# Control of the strain normal to the plane of TaBiSe4 (P-6m2) through the biaxial strain in the (0001) plane

Calculations with GPAW at the PBE+D3(BJ) level were used to find the biaxial strain in the (0001) plane for which the strain normal to the plane of TaBiSe4 (P-6m2) lies within 0.100 % of 0.467 %. Only a fixed set of settings could be run, namely -1.5, -0.75, +0.75 and +1.5 %.

At -1.5 %, the first calculation yielded 0.877 %.

It is known that a crystal that is stretched in a plane usually gets thinner across it. Because the current value was too high, this pointed to +0.75 % as the next setting, and the run there gave -0.548 %.

From a straight line through the previous two runs, I estimated about -0.85 %. The nearest setting available was -0.75 %, where the value came out as 0.458 %.

The result meets the target of 0.467 % within the tolerance, which ended the search after three runs.